**Searching among crystals of space group Pm for a crystal with a prescribed minimum direct gap**

The aim of this numerical experiment is to find, among 11 crystals of space group Pm, one whose minimum direct gap is 1.127 eV within 0.030 eV. The minimum direct gap is calculated with r2SCAN+D4 in VASP, one candidate at a time. The structures used here were not relaxed in the present calculations but had previously been relaxed with PBE+D3(BJ).

The following table lists the mean atomic mass of each candidate, which is already known.

| candidate | mean atomic mass (u) |
|---|---|
| GaInSeS | 74 |
| Bi2Sb2Te3Se3 | 128 |
| GaIn3Se4 | 91 |
| InBi2SbTe6 | 142 |
| Bi3SbTe5Se | 147 |
| Sb8Te3Se9 | 103 |
| BiSb3Te6 | 134 |
| NaSbBr2Cl2 | 63 |
| InBi2SbTe4S2 | 123 |
| Sb4Te5S | 116 |
| Sb4Te4SeS | 111 |

The choice of candidate follows a trend seen in earlier results for crystals of space group Pm: where the mean atomic mass is higher, the minimum direct gap is mostly smaller.

The calculation for InBi2SbTe6, the first candidate, yields 0.729 eV. Since the result lies below the target, we turn to a crystal with a lower mean atomic mass, namely InBi2SbTe4S2 at 123 u. It gives 0.734 eV. The result is below the target, so we continue with Sb4Te4SeS, a candidate with a lower mean atomic mass (111 u), and obtain 0.466 eV. The result for Sb4Te4SeS moved away from the target, contrary to the rule of thumb, so the mean atomic mass is evidently not the only factor. The search continues nonetheless. To raise the value toward the target, a crystal with a lower mean atomic mass is chosen next: GaInSeS, at 74 u, which gives 1.122 eV. Since the value falls inside the tolerance, the search ends here with this crystal as the one sought.